Finding the biaxial strain in the (010) plane that gives Li5BrCl4 (Immm) the wanted minimum direct gap

In this exercise, the biaxial strain in the (010) plane is varied until the minimum direct gap of Li5BrCl4 (Immm) lies within 0.009 eV of 5.379 eV. The minimum direct gap is calculated with PBEsol in Quantum ESPRESSO 7.5. Runs can only be set up at the following settings: -1.2, 0, +1.2 and +2.4 %.

A first calculation at 0 % yields 5.499 eV. With the result above the target and only one run done, the direction is unclear. A run at +1.2 % gives 5.439 eV. A straight line through the last two runs reaches the target at about +2.4 %. The nearest available setting is +2.4 %, which gives 5.377 eV. With this, the result is within the tolerance and we stop after three runs.